**Search among crystals that contain manganese by volume per atom**

Sought is the one among 11 crystals that contain manganese whose volume per atom equals 12.45 Å³ within 0.09 Å³. Each candidate is calculated in turn with PBE using VASP 6.6.1. Below, each candidate appears with its known mean atomic mass.

| candidate | structure | mean atomic mass (u) |
|---|---|---|
| MnFePd | I4mm | 72.4 |
| Mn3Ge | P6_3/mmc | 59.4 |
| Mn3GaFe3Bi | P-6m2 | 76.4 |
| Mn2CrFe3Ge2 | R3m | 59.3 |
| MnAl5Cu4 | Imma | 44.4 |
| HoMnCuSn2 | P4/nmm | 104.2 |
| NdMn4Co8 | I4/mmm | 64.3 |
| ZrMn2 | cubic Laves | 67.0 |
| NbMn4Ni4As4 | I4/m | 65.2 |
| VMnGaNi | P-43m | 58.6 |
| NdHo2Mn13B2 | C222 | 67.2 |

Since earlier results for crystals that contain manganese show a larger volume per atom mostly where the mean atomic mass is higher, the candidates are chosen with this in mind.

The search begins with MnFePd, which gives 13.02 Å³. With the value above the target, NdHo2Mn13B2 is tried next for its lower mean atomic mass of 67.2 u. The result is 13.87 Å³. Against the rule of thumb, NdHo2Mn13B2 moved the result away from the target. Clearly the mean atomic mass is not the only factor, and the search goes on. The next candidate, Mn2CrFe3Ge2, has a lower mean atomic mass (59.3 u), as the last result was too high. It gives 11.80 Å³. Linear estimate from the last two results: a mean atomic mass of about 61.8 u. Nearest among those left is Mn3Ge with 59.4 u. Its result is 12.04 Å³. Too low. Moving to a higher mean atomic mass, the next choice is NdMn4Co8 (64.3 u), which yields 12.42 Å³. Since the result falls within the tolerance of the target, this crystal is the answer and the search ends.